Among 16 crystals that contain tellurium, we seek an effective hole mass of 0.80 mₑ, within 0.03 mₑ. Each trial is one PBEsol calculation in the unnamed plane-wave code. Below, minimum direct gap for each candidate, taken from earlier calculations.

```
candidate    structure  minimum direct gap (eV)
Pb4Te2SeS         P2/m                     0.38
NaAlTe2          I-42d                     2.15
NaZn2AlTe4       I-42m                     1.23
KLuTe2          I4/mcm                     1.51
PbTe         rock salt                     0.65
Al2Cu2TeS3          C2                     1.14
Ge3TeSeS          P3m1                     0.37
MgZnHgTe3         P3m1                     0.34
In2CdTe4           I-4                     0.80
MgTeH2O5          C2/c                     2.46
Mg2Zn2TeSe3        R3m                     0.44
MgZnCd2Te4        Amm2                     0.96
ZnCd4Te4Se       I-4m2                     0.59
MgHgTe2          I-42d                     0.78
Sc2Ag2TeSe3       Fmm2                     1.25
Zn5Te3S2           R3m                     0.30
```

Guide: in earlier results for crystals that contain tellurium, the effective hole mass is mostly larger where the minimum direct gap is larger.

Calculating Al2Cu2TeS3 first yields an effective hole mass of 0.42 mₑ. Too low, so the next pick has a larger minimum direct gap: Sc2Ag2TeSe3, 1.25 eV, giving 0.76 mₑ. This is too low, so a crystal with a larger minimum direct gap comes next: KLuTe2, with a minimum direct gap of 1.51 eV. It gives 0.80 mₑ. Its value matches 0.80 mₑ within the tolerance, so this is the crystal looked for.